Exercise: find the biaxial strain in the (111) plane for which the band gap of SiGe5N8 (F-43m) equals 1.3 eV to within 0.1 eV. We use PBE, as implemented in VASP 6.6.1. The allowed settings are 0, +1, +2 and +3 %, and no others.

At +1 %, the calculation gives 1.8 eV.

The result is above the target. To learn which way the value moves, we run at +3 %. This gives 1.3 eV. This lies within the tolerance, so we are done.